## The strain along [010] under uniaxial stress that gives Co2NiPtSi4 (Pm) a chosen density of states near the Fermi level

The target is a density of states near the Fermi level of 0.185 states/eV per atom for Co2NiPtSi4 (Pm), within 0.005 states/eV per atom. The setting to vary is strain along [010] under uniaxial stress. Each run uses r2SCAN in VASP 6.6.1. The settings at which a calculation may be performed are restricted to -2.4, -1.2, 0, +1.2 and +2.4 %.

At 0 %, the first run yields 0.214 states/eV per atom. This is too high. One run does not show which way to go. So the second run is at -1.2 %. It gives 0.242 states/eV per atom. A linear estimate from the last two runs points to about +1.2 %. The run at +1.2 % is the nearest possible. Its value is 0.183 states/eV per atom. This result is within the tolerance. In total the search used three runs.

The table below lists every run. The runs appear in the order in which they were made.

```
strain (%)  DOS within 0.2 eV of the Fermi level (states/eV per atom)
0                                                               0.214
-1.2                                                            0.242
1.2                                                             0.183
```